Calculations with MACE-MPA-0 in MACE are used to determine the biaxial strain in the (001) plane at which La2ScInO6 (P2_1/c) has a mean nearest-neighbour distance of 2.1656 Å, to within 0.0020 Å. No settings other than -2.4, -1.2, 0, +1.2 and +2.4 % were considered in the runs.

We begin at +2.4 %, where the calculation yields 2.1941 Å. The current value is too high, and the physics offers a clear guide here: stretching a crystal usually moves its atoms apart. Following this, the search turns to 0 %, where the value is 2.1776 Å. Fitting a straight line to the last two results gives an estimate of about -1.7 %. The nearest available choice is -1.2 %, where the calculation returns 2.1654 Å. That result is close enough to the target, so no further runs are needed. In total the search took three runs.